Lattice parameter c of KScHf2O6 (Amm2) tuned by pressure

The question was at which pressure the lattice parameter c of KScHf2O6 (Amm2) came to 5.9077 Å, within 0.0090 Å. This was answered by PET-MAD-S 1.6 calculations in UPET. The runs were limited to 0, 2.5, 5, 7.5 and 10 GPa. No other settings were possible.

Run 1 was made at 0 GPa and gave 5.9602 Å. The value so far was too high. Since pressure usually shortens the lattice parameters, the next run used 2.5 GPa, on the side this pointed to, and gave 5.9120 Å. That met the target within the tolerance. The search was closed after two runs.